For NiPd (R-3m), the biaxial strain in the (0001) plane is varied until the density reaches 10.349 g/cm³ within 0.020 g/cm³. Each run is an MEAM calculation in LAMMPS 22 Jul 2025. The data set covers -0.75, 0, +0.75 and +1.5 % and no intermediate settings.

Starting at 0 % gives a value of 10.397 g/cm³. So far the result is too high, and stretching a crystal usually lowers its density. This points to +0.75 % as the next setting. It gives 10.306 g/cm³. Neither 0 % nor +0.75 % gives a result within the tolerance, even though these neighbouring settings enclose the target of 10.349 g/cm³. The better of the two is +0.75 %, at 10.306 g/cm³. A linear estimate between them puts the target at about +0.40 %.